Among 13 crystals of space group Cmmm, the search is for a crystal with a Young's modulus of 66 GPa, within 6 GPa, and the candidates are taken one by one and calculated with SevenNet-0 using SevenNet.

Previous calculations supply the mean nearest-neighbour distance of all candidates considered here, which are listed in the following table.

| candidate | mean nearest-neighbour distance (Å) |
|---|---|
| Nb2IrRuO8 | 2.0287 |
| Fe2Ni2PdPt3 | 2.6330 |
| NbW | 2.8123 |
| Ge3SnS4 | 2.7296 |
| ScAlIn2N4 | 2.2213 |
| Fe2CoNi2Pt3 | 2.5784 |
| Ni2PtRu3 | 2.5865 |
| Fe7CoPt8 | 2.6481 |
| Nb4CN3 | 2.1948 |
| NbW3 | 2.7334 |
| Al4NiAgIr2 | 2.6090 |
| MgNb2O6 | 1.9782 |
| Zr3HfN4 | 2.2776 |

Earlier results for crystals of space group Cmmm show that those with a larger mean nearest-neighbour distance mostly have a lower Young's modulus, and this trend guides the choice of candidates.

For the first candidate, Al4NiAgIr2, the result is 88 GPa.

The result is too high, so a candidate with a larger mean nearest-neighbour distance is needed, and Ge3SnS4, at 2.7296 Å, gives 70 GPa.

It follows that this is the crystal being looked for, found after two runs.